Matching a wanted transverse speed of sound within crystals that contain boron

The question is which of 10 crystals that contain boron has a transverse speed of sound of 5.742 km/s, within 0.100 km/s. I calculated the transverse speed of sound one candidate at a time with GFN1-xTB in tblite 0.8.0.

Earlier calculations give the mean nearest-neighbour distance of each candidate, listed in the table below.

```
candidate    structure  mean nearest-neighbour distance (Å)
B4PN3               Cm                               1.6363
B5SbAs2P2          R3m                               2.0177
B5P4N               Cm                               1.8311
Al3BAsP3          Pmm2                               2.2849
B4AsP3              Cm                               1.9866
AlB4N5             R3m                               1.5841
B5SbAs2P2        I-4m2                               2.0308
B3PN2           Cmc2_1                               1.6646
B6As5N            P31m                               1.8523
BAs        zinc blende                               2.0393
```

In earlier results for crystals that contain boron, the ones with a larger mean nearest-neighbour distance mostly had a lower transverse speed of sound, which is what I used here.

1. The first candidate is Al3BAsP3, and its transverse speed of sound comes out as 3.637 km/s.
2. To bring the value up, B5SbAs2P2 (R3m) is chosen for its smaller mean nearest-neighbour distance (2.0177 Å). Result: 4.934 km/s.
3. A linear estimate from the last two results gives a mean nearest-neighbour distance of roughly 1.8512 Å, so I went with B6As5N (1.8523 Å), the closest left, and got 5.301 km/s.
4. Linearly, the last two results point to a mean nearest-neighbour distance of about 1.6535 Å. The nearest remaining crystal is B3PN2 with 1.6646 Å. It comes out at 8.552 km/s.
5. The straight line through the last two points hits the target around a mean nearest-neighbour distance of 1.8268 Å. B5P4N is closest among the rest, with 1.8311 Å, and gives 6.876 km/s.

Going through my results again, the search rule says the crystal I want should have a mean nearest-neighbour distance somewhere from 1.8311 Å to 1.8523 Å. I checked the candidates I haven't run yet, and none of them lands there. The closest value I have is 5.301 km/s, for B6As5N, so I'll leave the search at that.